A target longitudinal speed of sound among crystals that contain oxygen

Among 11 crystals that contain oxygen, the aim is to find one whose longitudinal speed of sound equals 7.5 km/s to within 0.1 km/s. Candidates are calculated one after another with MACE-MPA-0 in MACE.

Earlier calculations give the volume per atom of each candidate, listed in the following table.

```
candidate          volume per atom (Å³)
Re3MoO12 (Im-3m)                  13.80
Sc2AlRuO6 (R-3)                   10.73
Ca2TaBiO6 (C2/m)                  14.37
ScAl2CNO (R-3m)                   11.27
YNbO4 (Cmmm)                      13.76
Ba2LiReO6 (Fm-3m)                 13.98
KNaTaNbO6 (R3)                    14.71
ScGaO3 (R3)                       11.44
ZrSiGeSnO8 (P1)                   20.57
NaTe2O6 (Fd-3m)                   16.04
HfSiO4 (Cmmm)                     10.19
```

Within crystals that contain oxygen, earlier results link a larger volume per atom to a smaller value of longitudinal speed of sound in most cases. The candidates are chosen accordingly.

1. The calculation for Sc2AlRuO6, taken first, yields 7.1 km/s.
2. To raise the value, the next candidate is HfSiO4, with a smaller volume per atom of 10.19 Å³. Its result is 7.4 km/s.

The target of 7.5 km/s is met by HfSiO4 at 7.4 km/s. In total, two runs were needed.